For AlPtMo6 (P-4m2), we want a transverse strain of -0.68 % (within 0.08 %) and ask which strain along [100] under uniaxial stress gives it. Calculations with SevenNet-0 in SevenNet were used to find out. The runs were limited to -3, -1.5, +1.5 and +3 %, so no other settings were available to us.

At -3 %, the result is 0.84 %.

Our current value is too high. From physics we expect that a crystal that is stretched in one direction usually shrinks across it. Following that, we chose -1.5 %, and it gave 0.41 %.

From a straight line through the last two runs we expect the target at about +2.3 %. The nearest setting is +3 %, giving -0.71 %.

This is close enough to -0.68 %, and we are done after three runs.